Question: at which strain along [0001] under uniaxial stress does the density of Sc3InN4 (R-3m) reach 5.309 g/cm³, within 0.004 g/cm³? Calculations with PET-OMat-S in UPET are used to answer it. Runs are possible only at the following settings: 0, +0.8, +1.6 and +2.4 %.

The first run, at +1.6 %, gives 5.280 g/cm³.

So far the result is too low. It is known that stretching a crystal usually lowers its density. The next setting is therefore 0 %, and it yields 5.333 g/cm³.

By a linear estimate through the last two points, the target lies at about +0.72 %. The next run uses +0.8 % and yields 5.307 g/cm³.

That lies within the tolerance, so no further run is needed. Total: three runs.